Finding the pressure that gives Ga3InTe2Se2 (P3m1) the volume per atom we want

We now use GPAW and PBE+D3(BJ) to find out at what pressure the volume per atom of Ga3InTe2Se2 (P3m1) comes to 28.389 Å³, allowing a tolerance of 0.100 Å³. Runs are possible at 0, 1, 2 and 4 GPa, and at no other settings in between or beyond these.

Starting at 2 GPa, we obtain 26.749 Å³.
So far the value is too low. Since pressure lowers the volume per atom, the next setting to try is 1 GPa, which gives 27.455 Å³.
Fitting a straight line to the last two runs puts the target at about -0.3 GPa. Running at the nearest available setting, 0 GPa, we obtain 28.354 Å³.
That falls within the tolerance, and the search is complete.